Finding the isotropic strain at which GaN (wurtzite) reaches a target pressure

Question: what isotropic strain gives GaN (wurtzite) a pressure of 13.6 GPa, within 0.9 GPa? The runs below use PBEsol as implemented in the unnamed code. I can run calculations only at the following settings: -3, -2.4, -1.8, -1.2 and -0.6 %.

Starting at -1.2 %, I get 7.4 GPa. My current result is too low, and compressing the lattice raises the pressure. I therefore chose -1.8 % and obtained 11.6 GPa. Since the last step helped but did not suffice, I go further, to -3 %, and obtain 21.0 GPa. Runs at -3 % and -1.8 % enclose the target, so I go to -2.4 %. It gives 16.1 GPa. I stop here without a hit. The target, 13.6 GPa, falls between the results for the adjacent settings -2.4 % and -1.8 %, and neither result is close enough. I record -1.8 % as the closest, with 11.6 GPa, and a linear estimate of about -2.07 % for the point where 13.6 GPa would be reached.